This entry records a search among 14 crystals that contain vanadium for a shear modulus of 174.6 GPa, within 5.0 GPa. I run PET-OMat-S in UPET 0.3.1 for one candidate at a time. I list the volume per atom of each candidate here, as known from earlier calculations.

```
candidate	structure	volume per atom (Å³)
V3As2Se3	P-62m	17.79
TaVSi4	C222	13.82
Hf3VCo4	Im-3m	14.95
VFeP	half-Heusler	12.62
TaNbVN3	P-6	10.91
Ti2V2SiGe3	Fmm2	15.10
ScVPb2O6	P4/mmm	13.01
Mg2ZrVS6	R3	19.96
V2CrRh5	Imm2	13.59
Ti2NbVO8	Immm	11.17
VNi3Si8	Cmmm	13.81
LaEuV2O8	I-4m2	15.21
Ta4VC5	Immm	10.87
NbV3W2C3	R3	12.05
```

In earlier results for crystals that contain vanadium, the volume per atom and the shear modulus mostly move in opposite directions, with a larger volume per atom usually meaning a lower shear modulus. This guides my choice.

The first candidate is NbV3W2C3, and its shear modulus comes out as 117.7 GPa. The value falls short, so the next candidate is Ta4VC5, with the smaller volume per atom of 10.87 Å³. I get 175.7 GPa. That matches the target of 174.6 GPa, so the search ends here after two runs.